### Density of GeSn3O8 (C2/m) as a function of biaxial strain in the (001) plane

Calculations with rigid-ion Morse, performed in LAMMPS, are used to determine the biaxial strain in the (001) plane at which GeSn3O8 (C2/m) attains a density of 6.64 g/cm³, within 0.02 g/cm³. Calculations can be carried out only at the following settings: -3, -1.5, 0, +1.5 and +3 %.

The first run, at 0 %, gives 6.83 g/cm³. At this stage the result was too high. It is known that stretching a crystal usually lowers its density. Accordingly, the search moved to +1.5 %, where the calculated value was 6.73 g/cm³. A straight line through the last two runs reaches the target at about +2.9 %. The nearest available setting, +3 %, gives 6.63 g/cm³. This result lies within the tolerance, and the search ended.